Which of 9 crystals of space group I-4 has a transverse speed of sound of 2.282 km/s, within 0.030 km/s? We calculate the transverse speed of sound with PBEsol in CP2K, one candidate at a time.

The following table lists the candidates together with their known mean atomic mass.

\begin{tabular}{lr}
\hline
candidate & mean atomic mass (u) \\
\hline
LiZnPTe4 & 87.7 \\
LiZnPSe4 & 59.9 \\
Al2CuAuS4 & 55.3 \\
LiCuHgPbTe4 & 123.6 \\
CdCuAgSiS4 & 55.0 \\
WMoPb2O8 & 68.5 \\
AlGaAg2Te4 & 102.9 \\
Li2AlInTe4 & 83.3 \\
AlGa4As5 & 68.0 \\
\hline
\end{tabular}

For crystals of space group I-4, earlier results suggest that the transverse speed of sound is mostly lower where the mean atomic mass is higher. We use this as a guide.

Li2AlInTe4 is the first candidate. Its result is 1.589 km/s. The value is too low. CdCuAgSiS4, whose mean atomic mass is lower at 55.0 u, comes next and gives 2.296 km/s. With this result inside the tolerance, the search stops here, after two runs.